**Searching among crystals that contain silicon for a crystal with a prescribed band gap**

The task is to identify, among 11 crystals that contain silicon, a crystal whose band gap equals 2.753 eV within 0.200 eV. Calculations are performed with PBE in ABINIT for one candidate at a time. Values of the mean nearest-neighbour distance from earlier calculations are available for all candidates and are listed below.

```
candidate             mean nearest-neighbour distance (Å)
Li2SiO3 (Cmc2_1)                                   1.7352
PtSi (zinc blende)                                 2.3533
HfSi2O6 (C2)                                       1.6635
SiO2 (I4_1/amd)                                    1.7698
Si5PbC6 (P3m1)                                     1.9117
Si2GeSn (Pmm2)                                     2.4738
Si2Sn (antifluorite)                               2.8426
HgSiBiN (P3m1)                                     2.1400
Ti3Pt3SiGe2 (P3m1)                                 2.5612
SiGeO4 (P2_1/c)                                    1.7941
YNbSi2O8 (I-4m2)                                   1.7303
```

Among crystals that contain silicon, a larger mean nearest-neighbour distance has in earlier results mostly gone together with a smaller band gap. The search uses this to decide which candidate to try.

We begin with Si2Sn, and the calculation gives 0.000 eV. Since the result lies below the target, we turn to a crystal with a smaller mean nearest-neighbour distance, namely PtSi at 2.3533 Å. It gives 0.000 eV. To raise the value toward the target, a crystal with a smaller mean nearest-neighbour distance is chosen next: Si5PbC6, at 1.9117 Å, which gives 0.197 eV. Because the last result is too low, we move to HfSi2O6, whose mean nearest-neighbour distance of 1.6635 Å is smaller. The calculation yields 5.088 eV. From the last two results on a straight line, the target lies at about 1.7820 Å in mean nearest-neighbour distance. The run on SiGeO4 (1.7941 Å) gives 2.800 eV. Since the value falls inside the tolerance, the search ends here with this crystal as the one sought.